We want the pressure at which LaCeRu4 (F-43m) has a density of 11.33 g/cm³. A tolerance of 0.04 g/cm³ is allowed. The runs use PBEsol in GPAW. Only 0, 4, 8, 12 and 16 GPa can be used as settings.

The search begins at 0 GPa, where the value is 10.65 g/cm³.

The current result is too low. We know that pressure raises the density. So we move to 4 GPa. The result there is 10.88 g/cm³.

The last two runs define a straight line. It meets the target at roughly 11.8 GPa. At 12 GPa, the nearest setting, we get 11.31 g/cm³.

That is close enough to 11.33 g/cm³. We stop here.